The task is to find, among 11 crystals of two elements, a crystal with a bulk modulus of 341.8 GPa, to within 10.0 GPa. Each candidate is calculated separately with AM05 in SIESTA 5.4.2.

Earlier calculations provide a useful starting point. The table lists the volume per atom of every candidate.

```
candidate            volume per atom (Å³)
SrPd2 (cubic Laves)                 19.48
LiAg7 (Fm-3m)                       16.55
LiAl (Fd-3m)                        15.84
GaN (wurtzite)                      11.50
NbAs (I4_1md)                       17.25
CdAu (CsCl type)                    18.30
SrMg (CsCl type)                    35.25
KCl (rock salt)                     32.21
ZrN (rock salt)                     11.84
Cu3Ag (Cu3Au type)                  12.69
NbN (WC type)                       10.68
```

Among crystals of two elements, a larger volume per atom has mostly gone with a lower bulk modulus in earlier results. This helps us decide which candidate to try.

1. We start the search with CdAu and obtain 122.8 GPa.
2. Too low. To bring the value up, we move to a smaller volume per atom. The next candidate is NbN with 10.68 Å³, and it gives 335.1 GPa.

That value is near enough to the target, and we stop here with this crystal.